Screening crystals of four elements for a target mean nearest-neighbour distance

For 11 crystals of four elements, the mean nearest-neighbour distance is computed candidate by candidate with MACE-MPA-0 in MACE 0.3.16 until one reaches 2.8803 Å within 0.0500 Å. The candidates and their known mean atomic mass:

| candidate | structure | mean atomic mass (u) |
|---|---|---|
| SnPb2TeS2 | Immm | 121 |
| Li4Ag2BiSb | P-4m2 | 72 |
| Al3Ga3In2N8 | P-4 | 39 |
| Pt3IrSi2Ge2 | Pm | 122 |
| Al2AsPO8 | I-4 | 24 |
| Ba3ZrTi2O9 | P-3m1 | 50 |
| Sr2NbBiTe6 | P-3m1 | 124 |
| Mg2Pb2Te3Se | Pmmm | 116 |
| ScTiSO6 | P312 | 25 |
| BaFe2AsP | I4mm | 71 |
| InCu2Au2Bi | I4mm | 141 |

The selection is guided by earlier results for crystals of four elements: in these, mean atomic mass and mean nearest-neighbour distance mostly increase together. The first candidate, ScTiSO6, gives a mean nearest-neighbour distance of 1.8065 Å. The result is too low. Next is a crystal with a higher mean atomic mass: Mg2Pb2Te3Se, with 116 u. It gives 3.0625 Å. Since the result is too high, the next candidate has a lower mean atomic mass. Li4Ag2BiSb, with 72 u, gives 2.9003 Å. The crystal therefore matches the target of 2.8803 Å within tolerance, after three runs.